**Which value of the biaxial strain in the (001) plane brings GaInP2 (Pmn2_1) to the wanted mean nearest-neighbour distance**

I wanted to find the biaxial strain in the (001) plane at which GaInP2 (Pmn2_1) has a mean nearest-neighbour distance of 2.4214 Å (tolerance 0.0008 Å), so I ran the unnamed code with PBE at several settings. Any run I do has to be at one of -2.25, -1.5, -0.75 and 0 %, as no other settings are possible.

I began with 0 %, which gave 2.4269 Å. The value so far was too high. Since stretching a crystal usually moves its atoms apart, I knew which side to go to, and the next run at -1.5 % gave 2.4156 Å.

Following a straight line through the last two results, I expected the target near -0.73 %. So I tried -0.75 %, the nearest setting, and got 2.4212 Å. That falls within the tolerance, so I did not need further runs. It took three runs in all.